Goal of this workflow: a transverse strain of 0.57 % (within 0.05 %) for Y2SeO2 (P-3m1), reached by adjusting the strain along [0001] under uniaxial stress. Each run is a PBEsol calculation in GPAW 26.7.0. Only the following settings are available for runs: -2, -1, +1 and +2 %.

We start at +2 % and get -0.50 %. Running +1 % next gives -0.26 %. This setting was chosen because the value was too low and a crystal that is stretched in one direction usually shrinks across it. Going by a straight line through the two latest results, the target should be at roughly -2.5 %. So we take -2 %, the nearest available, and obtain 0.55 %. This meets the target within the tolerance. The search took three runs in total.